This page tracks a search among 11 crystals of three elements. The goal is a band gap of 3.40 eV, give or take 0.10 eV. Candidates are calculated one by one with TASK in GPAW. All calculations start from structures relaxed with PBEsol.

Known values of mean atomic mass for the candidates:

```
candidate                  mean atomic mass (u)
CaTiO3 (cubic perovskite)                  27.2
ZnHgO2 (P3m1)                              74.5
YAlO3 (R-3c)                               32.8
BaTiO3 (cubic perovskite)                  46.6
ZrTiO4 (I-4m2)                             33.8
CaZn2As2 (P-3m1)                           64.1
GeSiO3 (cubic perovskite)                  29.7
GaAlP2 (P3m1)                              39.7
MgZn2Se3 (P3m1)                            65.3
SrTiO3 (cubic perovskite)                  36.7
Al5GaN6 (P3m1)                             24.1
```

In earlier results for crystals of three elements, candidates whose mean atomic mass is higher mostly have a band gap that is smaller. We rely on this when choosing. For BaTiO3, the first candidate, we get 2.56 eV. Too low. We move to a lower mean atomic mass and try SrTiO3 (36.7 u). The result is 2.71 eV. This is too low. So we pick a crystal with a lower mean atomic mass: GeSiO3, at 29.7 u. It gives 3.35 eV. With 3.35 eV, GeSiO3 is close enough to 3.40 eV. We stop here after three runs.